**Adjusting the strain along [110] under uniaxial stress to obtain a chosen volume per atom for LaTa2AgO7 (I-4m2)**

This study searches for the strain along [110] under uniaxial stress that brings the volume per atom of LaTa2AgO7 (I-4m2) to 15.210 Å³, to within 0.008 Å³, using PBE calculations in Quantum ESPRESSO. Only the settings -2, -1, 0, +1 and +2 % were available for the runs.

We start at 0 %, where the calculation yields 15.161 Å³.

At this point the result is too low. It is known that stretching a crystal usually gives it more volume. This points the search toward +2 %, where the value is 15.247 Å³.

A linear estimate from the last two results places the target near +1.1 %, so the next run is at +1 %, the closest available setting. It yields 15.204 Å³.

The result lies within the tolerance, and the search is complete after three runs.

The table below lists all runs described above, in the order in which they were made.

\begin{tabular}{lr}
\hline
strain (\%) & volume per atom (Å³) \\
\hline
0 & 15.161 \\
2 & 15.247 \\
1 & 15.204 \\
\hline
\end{tabular}